For Si3C5 (single layer), which biaxial strain in its plane brings the film height to 3.233 Å, within 0.006 Å? Each trial is a PBE calculation in GPAW. The available settings are -1.6, -0.8, 0, +0.8 and +1.6 %. There are no runs at any other setting.

The first calculation, at 0 %, yields 3.216 Å. That is too low, and one run does not tell us which way to go. So a second run at +1.6 %: it gives 3.167 Å. A straight line through the last two runs reaches the target at about -0.56 %. The nearest available setting is -0.8 %, which gives 3.244 Å. The results for -0.8 % and 0 %, two neighbouring settings, lie on either side of 3.233 Å. Neither is within the tolerance. Closest is -0.8 %, at 3.244 Å. Joining the two results with a straight line, the target is reached at about -0.49 %.

All runs so far, in the sequence in which they were made, are collected below.

<table>
<tr><th>strain (%)</th><th>height (Å)</th></tr>
<tr><td>0</td><td>3.216</td></tr>
<tr><td>1.6</td><td>3.167</td></tr>
<tr><td>-0.8</td><td>3.244</td></tr>
</table>